### Ionisation energy across films with (10-10) faces and the search for a target value

Which of these 12 films with (10-10) faces has an ionisation energy of 5.94 eV, within 0.10 eV? To find out, I calculate the ionisation energy for one candidate at a time with PBE in CP2K. The relaxation of the structures was done separately, with PBEsol, before these calculations. From earlier calculations, the band gap of each candidate is already known. Here they are:

| candidate | crystal structure | film | band gap (eV) |
|---|---|---|---|
| Cs3RbI2Br2(10-10) | R-3m | 7.4 Å | 2.7 |
| ZnTe(10-10) | wurtzite | 14.8 Å | 1.6 |
| LuF3(10-10) | P-3m1 | 13.4 Å | 6.9 |
| Pb3Te2Se(10-10) | P-3m1 | 7.7 Å | 0.6 |
| ScGa2N3(10-10) | – | 8 Å, Sc at the surface | 1.5 |
| Sc2GaN3(10-10) | P-3m1 | 5.4 Å | 2.0 |
| ZnS(10-10) | wurtzite | 6.6 Å | 2.4 |
| GaN(10-10) | wurtzite | 13.8 Å | 1.7 |
| TiSiC2(10-10) | P6_3mc | 8.4 Å | 0.6 |
| Al6SbAs3P2(10-10) | P31m | 12.0 Å | 1.6 |
| Ge(10-10) | P6_3/mmc | 3.5 Å, H-capped | 1.5 |
| LiBr(10-10) | wurtzite | 14.3 Å | 4.9 |

The choice was guided by earlier results for films with (10-10) faces, where those with a larger band gap mostly had a higher ionisation energy.

First came Pb3Te2Se(10-10). Its ionisation energy came out at 4.56 eV. Too low, so the search moved to a larger band gap. The next candidate, ZnS(10-10) with 2.4 eV, gave 5.96 eV. Since that is close enough to 5.94 eV, this crystal is the one the search was meant to find, and the search ends after two runs.